A search over films that contain gallium for a chosen electron affinity

Which of 8 films that contain gallium has an electron affinity of 3.440 eV, give or take 0.050 eV? To answer this, we calculate the electron affinity of one candidate after another, using PBE in VASP. All calculations start from structures that were relaxed with PBEsol in a previous step.

For every candidate the band gap is known from earlier calculations, and the table below summarises these values.

```
candidate	crystal structure	film	band gap (eV)
GaCuSe2(110)	I-42d	5.9 Å	0.61
GaInP2(110)	I-42d	6.0 Å	0.59
Ga5Sb3As2(11-20)	R3m	8.4 Å	0.72
AlGaIn2As4(010)	Cm	10.4 Å	0.82
Al2GaAs3(010)	Imm2	18.1 Å	0.93
Al2GaSb3(11-20)	P3m1	10.9 Å	0.47
GaAs(10-10)	wurtzite	13.8 Å	0.83
GaAl3N4(010)	Cm	7.8 Å	2.46
```

Earlier results for films that contain gallium show that those with a larger band gap mostly have a smaller electron affinity, and we use this to guide the choice of candidates.

As a first candidate we take Al2GaSb3(11-20), which gives 4.226 eV.

Since we are above the target, the next candidate should have a larger band gap. We choose Al2GaAs3(010), whose band gap is 0.93 eV, and get 4.215 eV.

Because the value is above the target, we look for a larger band gap and take GaAl3N4(010) (2.46 eV). Its result is 3.220 eV.

The results collected so far, read together with the rule behind the search, place the band gap of the wanted crystal between 0.93 eV and 2.46 eV. Since no candidate that remains untried has a band gap in that interval, the search stops here. The nearest value came from GaAl3N4(010), which gave 3.220 eV.